Searching crystals that contain tungsten for a target density of states near the Fermi level

Search over 10 crystals that contain tungsten for a density of states near the Fermi level of 0.36 states/eV per atom, within 0.02 states/eV per atom. One HSE06 calculation per candidate, run in the unnamed code. Geometry relaxation was done separately, with r2SCAN. Each candidate's mean atomic mass is known in advance, as follows:

```
candidate         mean atomic mass (u)
TaWMo2As4 (Pmm2)                 107.0
W3Mo (Cmcm)                      161.9
TiW (Fd-3m)                      115.9
TaWMo2P4 (Pmm2)                   85.1
Ta3W2 (I4/mmm)                   182.1
Nb3W5 (Im-3m)                    149.7
TaWMo2N4 (Pmm2)                   76.6
Ti2TaWSi4 (Pmm2)                  71.6
Ta5RuW4 (P4/mmm)                 174.1
Ti2WSi6 (C222)                    49.8
```

For crystals that contain tungsten, earlier results link mean atomic mass and density of states near the Fermi level: where the mean atomic mass is higher, the density of states near the Fermi level is mostly higher as well. This sets the order of the search. The search starts at Ta5RuW4, which gives a density of states near the Fermi level of 0.43 states/eV per atom. Above target. Next is W3Mo, with a lower mean atomic mass of 161.9 u: 0.36 states/eV per atom. This crystal meets the target within the tolerance. The search stops here.